### Choosing the biaxial strain in the (0001) plane to tune the birefringence of LaLuO3 (P3m1)

At which biaxial strain in the (0001) plane does the birefringence of LaLuO3 (P3m1) reach -0.041, within 0.001? Calculations with PBEsol in VASP answer this. We can run at -2, -1, 0, +1 and +2 % and at no other setting.

At 0 %, the starting value is -0.034. The value is too high. With only one point, the direction is unclear, so we try -1 %, which gives -0.041. The result is within tolerance, which ends the search after two runs.